I was looking for one among 9 crystals that contain zinc with a minimum direct gap of 0.8 eV, to within 0.1 eV. Each candidate was calculated in turn in CP2K 2026.2 using LDA. The structures were not relaxed in these runs, as that had already been done with PBEsol.

The table below gives the known mean atomic mass of each candidate.

| candidate | structure | mean atomic mass (u) |
|---|---|---|
| Zn2SeS | P3m1 | 60.45 |
| ZnS | R3m | 48.72 |
| Zn6Te3Se2S | Pm | 80.42 |
| MgZn3HgS5 | R3m | 58.13 |
| Mg4ZnCdO6 | P-3m1 | 30.92 |
| Zn5Cd5Te8S2 | Cm | 98.69 |
| InGaZnO4 | R3m | 44.85 |
| Zn2GaPN4 | I-4 | 35.94 |
| Zn3Cd2Se2S3 | R3m | 67.51 |

Earlier results for crystals that contain zinc showed that those with a higher mean atomic mass mostly had a smaller minimum direct gap, so I used that to guide the choice.

I started with Zn2SeS, which gave 1.3 eV. That was too high, so I took a crystal with a higher mean atomic mass next: Zn3Cd2Se2S3, with a mean atomic mass of 67.51 u. It gave 1.0 eV. Since the value was too high, I went for Zn6Te3Se2S, with a higher mean atomic mass of 80.42 u. It came out at 0.8 eV. With this crystal inside the tolerance, the search was complete after three runs.